Screening crystals of three elements by their bulk modulus

Which of 11 crystals of three elements has a bulk modulus of 52.6 GPa, within 6.0 GPa? To find out, we calculate the bulk modulus with MACE-MPA-0 in MACE 0.3.16, one candidate at a time.

The following table gives, for each candidate, the volume per atom found in earlier calculations.

| candidate | volume per atom (Å³) |
|---|---|
| CoIrSi2 (Pmc2_1) | 13.02 |
| ZnCd2S3 (P3m1) | 24.20 |
| CeAsO (P4/nmm) | 17.68 |
| ZnCo3C (Pm-3m) | 10.42 |
| InB3P4 (P-4m2) | 14.39 |
| CoPdPt (I4mm) | 14.20 |
| GaSbO4 (P3_121) | 16.10 |
| TaNb3P4 (Pm) | 16.94 |
| Mg5HgO6 (C2/m) | 10.56 |
| FeCo2Ni2 (C2/m) | 11.13 |
| TiMoN (I4_1md) | 12.15 |

A useful guide here comes from earlier results for crystals of three elements. In these, a larger volume per atom is mostly found together with a lower bulk modulus, and we chose candidates accordingly.

We begin the search with CoPdPt and obtain a bulk modulus of 208.7 GPa. The result is above the target. Following the rule of thumb, we turn to a larger volume per atom and try ZnCd2S3 (24.20 Å³), which gives 54.2 GPa. This crystal fulfils the target of 52.6 GPa. It is the one we were looking for, found after two runs.